Selection of a crystal with a prescribed entropy at 298 K from crystals of two elements

Out of 11 crystals of two elements, the search looks for one with an entropy at 298 K of 28.8 J/(K·mol of atoms) ± 1.0 J/(K·mol of atoms). Each candidate is calculated in turn with r2SCAN in VASP 6.6.1. The following table gives the known mean atomic mass for all candidates.

```
candidate           mean atomic mass (u)
V3Cr (Fm-3m)                        51.2
InAs (NiAs type)                    94.9
Al2O3 (Cmc2_1)                      20.4
Os7Re (P-6m2)                      189.7
ZrSi (Cmcm)                         59.7
VCr3 (Fm-3m)                        51.7
AlB2 (P6/mmm)                       16.2
InAu2 (I4/mmm)                     169.6
GaN (zinc blende)                   41.9
VAl (Cmmm)                          39.0
Mn3Fe (Cu3Au type)                  55.2
```

Earlier results for crystals of two elements show that those with a higher mean atomic mass mostly have a higher entropy at 298 K. This guides the choice of the next candidate.

The first candidate is Al2O3, with an entropy at 298 K of 13.7 J/(K·mol of atoms). Since the result is below target, InAs is chosen for its higher mean atomic mass of 94.9 u. It gives 44.5 J/(K·mol of atoms). A straight line through the last two results puts the target at a mean atomic mass of about 56.9 u. Of the remaining candidates, Mn3Fe comes nearest (55.2 u) and gives 28.4 J/(K·mol of atoms). With this result the target of 28.8 J/(K·mol of atoms) is met within the tolerance, and this crystal is therefore the answer.